Among 9 crystals of space group Pmm2 that contain palladium, one with a mean nearest-neighbour distance of 2.469 Å, within 0.010 Å, is sought. Calculations with PBEsol in VASP are run one candidate at a time. The following table lists the candidates with their mean atomic mass, known beforehand.

```
candidate      mean atomic mass (u)
Co3Ni2Pd3                     76.68
Fe8Co4NiPd3                   66.28
MnPdS2                        56.37
CoPdBiAs                     112.31
Zn3Pd3As2                     83.16
Ni3Pd2PtRu2                   98.27
Ti2AuPd                       99.78
Mn2Ni3Pd2Pt                   86.73
HfTiZn2Cd2Pd2                 99.35
```

Among crystals of space group Pmm2 that contain palladium, a higher mean atomic mass mostly goes with a larger mean nearest-neighbour distance. This follows from earlier results and guides the search. HfTiZn2Cd2Pd2 is the first candidate. It gives 2.731 Å. The result is above the target. The next choice is Fe8Co4NiPd3, with a lower mean atomic mass of 66.28 u. It gives 2.475 Å. The value fits the target within the tolerance. The search ends after two runs.